**Matching a set band gap among crystals of space group I-43m**

Target: a band gap of 2.991 eV, within 0.100 eV, among 11 crystals of space group I-43m. Calculations run one candidate at a time, with PBEsol in Quantum ESPRESSO. Known mean atomic mass of each candidate:

| candidate | mean atomic mass (u) |
|---|---|
| Na3PS4 | 28.52 |
| Cu12As4S13 | 51.00 |
| Na3SbTe4 | 87.64 |
| Li3SbO3 | 27.23 |
| Na3AsSe4 | 57.47 |
| Na3NbS4 | 36.26 |
| Na3SbO3 | 34.10 |
| Ag3SbO3 | 70.48 |
| K3SbO3 | 41.01 |
| Ca4Al6O13 | 23.05 |
| VTl3S4 | 99.04 |

Guide for the choice: in earlier results for crystals of space group I-43m, mean atomic mass and band gap mostly move in opposite directions, a higher mean atomic mass with a smaller band gap.

1. The first candidate is Na3AsSe4. Its band gap comes out as 0.370 eV.
2. To raise the result, the next crystal has a lower mean atomic mass: Ca4Al6O13, at 23.05 u. Its calculation gives 3.962 eV.
3. Following a straight line through the last two results, a mean atomic mass of about 32.35 u should fit. Na3SbO3, with 34.10 u, is the nearest remaining and gives 3.042 eV.

This is the crystal sought, and the search ends.